This memo describes a search for the biaxial strain in the (001) plane at which Mg3Br4F2 (I4/mmm) has a density of 3.234 g/cm³, within 0.010 g/cm³. Each run is a calculation with PBEsol in Quantum ESPRESSO 7.5. Only the settings -1.2, 0, +1.2 and +2.4 % can be used for the calculations.

At +1.2 %, the first calculation gives 3.099 g/cm³.

So far the result is too low. It is known that stretching a crystal usually lowers its density, and this points to -1.2 % as the next setting. That run gives 3.239 g/cm³.

That result is close enough to 3.234 g/cm³, and the search stops.